### NbB2 (P6/mmm): adjusting the pressure to reach a set elastic constant C33

The task in this exercise is to find the pressure that brings the elastic constant C33 of NbB2 (P6/mmm) to 508 GPa, to within 2 GPa, using PBEsol as implemented in VASP 6.6.1. Calculations are available only at the following settings: 0, 2, 4, 6 and 8 GPa.

We begin at 4 GPa and obtain 486 GPa. One run cannot show whether to increase or decrease the setting, and the value is too low. At 0 GPa we obtain 463 GPa. From a linear estimate based on the last two results, the target lies near 7.8 GPa. At 8 GPa, the closest setting, the result is 509 GPa. Here the result meets the target within the tolerance, and the search is complete after three runs.